## SiO2 (P3_121): biaxial strain in the (0001) plane required for a target lattice thermal conductivity at 300 K

For SiO2 (P3_121), the aim is a lattice thermal conductivity at 300 K of 6.94 W/(m K), within 0.20 W/(m K), by adjusting the biaxial strain in the (0001) plane. Each run is calculated with PET-OMAD-S in UPET. No settings other than -2.4, -1.2, 0, +1.2 and +2.4 % were accessible to the calculations.

At 0 %, the first run yields 5.85 W/(m K). With the value too low and only one run so far, a second run at -2.4 % is needed. It yields 8.07 W/(m K). A straight line through the last two runs reaches the target at about -1.2 %. The nearest available setting, -1.2 %, gives 6.89 W/(m K). This is close enough to the target, and three runs suffice.